Here we want to know what pressure brings the minimum optical phonon frequency of GaIn3Sb2P2 (Cmm2) to 28.72 cm⁻¹, within a tolerance of 2.00 cm⁻¹. Each step is a calculation with PET-OMAD-S using UPET 0.3.1. Keep in mind that runs can only be done at the following settings: 0, 1, 2, 3 and 4 GPa.

The first calculation, at 4 GPa, gives 10.38 cm⁻¹.

At this point the search has one direction open: the first run used an end setting and its value was too low. So 3 GPa is next, and it gives 20.50 cm⁻¹.

Next, we draw a straight line through the last two points. It meets the target near 2.2 GPa, so we run at 2 GPa, the closest setting, and get 28.73 cm⁻¹.

We are now within the tolerance, which ends the search after three runs.